One candidate at a time, calculations with MACE-MPA-0 in MACE 0.3.16 determine the elastic constant C13 until one of 12 crystals that contain nickel gives 160.8 GPa within 5.0 GPa.

The table below lists the volume per atom for each candidate, taken from earlier calculations.

```
candidate   structure  volume per atom (Å³)
CoNi2Pt          P4mm                 12.34
BeNiCu2        P4/mmm                 10.67
FeNi2Pt2         R-3m                 13.41
In2Ni3Sn        P-6m2                 17.53
TiAlNiAg         P4mm                 14.87
Co3Ni3Ru2        P4mm                 11.75
FeNi4Ir2Ge     P4/mmm                 12.36
Al2NiPtRu        I4mm                 13.70
NiPt3Si4         I4mm                 13.82
Al4CoNi        P4/nmm                 15.05
NiIrSi4        P4/mmm                 14.52
InNiSn2         P-6m2                 23.00
```

Among crystals that contain nickel, a larger volume per atom mostly goes with a lower elastic constant C13, according to earlier results. The search uses this to choose candidates. NiPt3Si4 comes first and gives 138.2 GPa. Too low. A candidate with a smaller volume per atom follows, namely FeNi4Ir2Ge at 12.36 Å³, and yields 167.5 GPa. The value is too high, so FeNi2Pt2, with a larger volume per atom of 13.41 Å³, comes next and gives 157.7 GPa. FeNi2Pt2 meets the target with 157.7 GPa, after three runs.